**Looking for a crystal with a chosen longitudinal speed of sound among crystals of three elements**

In this part I wanted to find out which of 12 crystals of three elements has a longitudinal speed of sound of 5.57 km/s, within 0.10 km/s. I calculated the longitudinal speed of sound for one candidate at a time with PET-OMat-S in UPET 0.3.1. Earlier calculations give the volume per atom for every candidate. I list them below.

```
candidate     structure  volume per atom (Å³)
TiAlAs             Fdd2                15.995
Pt4Bi5P3             R3                22.221
LuPdSb     half-Heusler                23.089
Nb6AlIr            Pm-3                17.502
YInN2             P-3m1                13.889
Ga3As2N           I-4m2                19.135
HfNbN            P4/nmm                14.242
VMoN2              Imm2                 9.404
Mo6SiGe            Pm-3                14.971
La3InC            Pm-3m                28.798
Al2CuAg           P-6m2                15.235
Ir2SiGe          P2_1/m                15.318
```

My choice was guided by a trend in earlier results for crystals of three elements: those with a larger volume per atom mostly have a lower longitudinal speed of sound. The search started with LuPdSb, whose longitudinal speed of sound turned out to be 4.00 km/s. This was too low, so I chose a crystal with a smaller volume per atom next: Nb6AlIr, whose volume per atom is 17.502 Å³. It gave 5.52 km/s. So this is the crystal I was searching for, and I stopped at this point.